Goal: among 17 crystals that contain indium, one with a Debye temperature of 306 K, within 20 K. The Debye temperature is calculated per candidate with PET-MAD-S 1.6 in UPET 0.3.1. The mean atomic mass needs no new calculation. Its values for all candidates are:

| candidate | mean atomic mass (u) |
|---|---|
| GaInAs2 (P-4m2) | 83.6 |
| GaInSb2 (P-4m2) | 107.0 |
| Al5In2Sb6As (Cm) | 83.6 |
| Ti4AlInN2 (P-3m1) | 45.2 |
| Ga3In3Sb5P (Pm) | 99.5 |
| YInN2 (R-3m) | 57.9 |
| GaIn3Sb3N (Amm2) | 99.2 |
| Ga2InB3As2P4 (P1) | 46.7 |
| ScAl2InN4 (R-3m) | 33.7 |
| Ga2In2SbN3 (Pm) | 66.6 |
| Al5InAs6 (Pm) | 58.3 |
| Li2In2Ag (R3m) | 70.3 |
| Ga2In4Sb3As3 (Cm) | 99.1 |
| GaIn2As2N (I-4m2) | 77.2 |
| Al2In2BiAs3 (Pm) | 89.7 |
| GaInAsP (P3m1) | 72.6 |
| In5AsP4 (R3m) | 77.3 |

Within crystals that contain indium, earlier results show that the Debye temperature is mostly lower when the mean atomic mass is higher. Candidates are chosen with this in mind. The search begins with Ga2InB3As2P4, which gives 481 K. The value is too high. GaInAsP, with a higher mean atomic mass of 72.6 u, comes next and gives 300 K. The result matches the target of 306 K, so this is the crystal sought. The search ends after two runs.